Using PBEsol in VASP 6.6.1, we look for the biaxial strain in the (001) plane that brings the volume per atom of Ge3Sn2Te3Se2 (Cm) to 26.2 Å³, within 0.1 Å³. Calculations are available at -3, -1.5, 0, +1.5 and +3 % and at no other settings.

As a starting point, we take 0 %. The result is 26.6 Å³. We know that stretching a crystal usually gives it more volume. With the current value too high, this points to −3 % as the next setting, which gives 25.5 Å³. A linear estimate from the last two runs puts the target near −1.1 %. The nearest setting we can use is −1.5 %. It gives 26.0 Å³. The search ends without a match. Between −1.5 % and 0 % the result passes 26.2 Å³, yet both values stay outside the tolerance. The best available choice is −1.5 %, which gives 26.0 Å³. A linear estimate places the target at about −1.0 %.